# Finding the biaxial strain in the (001) plane that gives SiGeSn2 (Pmm2) its desired volume per atom

At which biaxial strain in the (001) plane does the volume per atom of SiGeSn2 (Pmm2) reach 26.681 Å³, within 0.020 Å³? Calculations with LDA in GPAW are used to answer this question. Within this study, a crystal can be computed at -0.5, 0, +0.5 and +1 % only.

A first calculation at +0.5 % yields 26.962 Å³. It is well established that stretching a crystal usually gives it more volume. As the current result was too high, the setting -0.5 % was the sensible next choice, and it returned 26.674 Å³. This meets the target within the tolerance, and two runs were needed in all. Between the runs, the value should pass through exactly 26.681 Å³ at approximately -0.476 %.